This record follows a search for the biaxial strain in the (100) plane that brings the band gap of GaAl3N4 (I-42m) to 3.18 eV, within 0.01 eV. All runs used PBEsol in VASP 6.6.1. Keep in mind that runs exist for -4.5, -3, -1.5 and 0 % only.

The first run, at 0 %, gives 3.27 eV. With the first run at the edge of the range and its value too high, there is just one direction left. We continue with -1.5 % and obtain 3.18 eV. That is close enough to the target of 3.18 eV, and the search ends after two runs.